My question here is simple: what biaxial strain in the (110) plane brings the minimum direct gap of PbTiO3 (P4mm) to 2.14 eV, give or take 0.01 eV? To find out, I ran PW91 calculations in GPAW 26.7.0. The geometries were relaxed beforehand, using PBEsol. I could only run the calculations at -1.5, -1, -0.5 and 0 %, so the answer has to come from those settings.

I began with -0.5 %, which gives 2.19 eV.

Since the value is too high and one run cannot show the direction, I added a run at -1 %. It gives 2.14 eV. That is close enough to the target of 2.14 eV, so the search ends after two runs.